We seek a crystal among 10 crystals of space group Pmn2_1 with a shear modulus of 17 GPa, within 2 GPa. The shear modulus is computed for one candidate at a time. The calculations use SevenNet-0 in SevenNet 0.13.0. The mean nearest-neighbour distance of every candidate is known from earlier calculations. It is shown below.

```
candidate  mean nearest-neighbour distance (Å)
NiPtSiGe                                  2.39
CuAg2Sn                                   2.85
Mg2TeSe                                   2.66
Mo2SiC                                    2.22
LiAgCl2                                   2.45
Zn2TeSe                                   2.54
LaYSc2O6                                  2.15
Al2PBr                                    2.36
NbHN                                      1.81
CoPtSiGe                                  2.36
```

Among crystals of space group Pmn2_1, a larger mean nearest-neighbour distance mostly goes with a lower shear modulus. Earlier results show this. We use it to pick the next candidate.

1. The first calculation is for CoPtSiGe. It yields 33 GPa.
2. This is too high. So a crystal with a larger mean nearest-neighbour distance comes next. That is Mg2TeSe, with a mean nearest-neighbour distance of 2.66 Å. It gives 14 GPa.
3. Draw a straight line through the last two points. It meets the target near a mean nearest-neighbour distance of 2.61 Å. Zn2TeSe is closest, at 2.54 Å, and yields 16 GPa.

This crystal fits. The search is complete after three runs.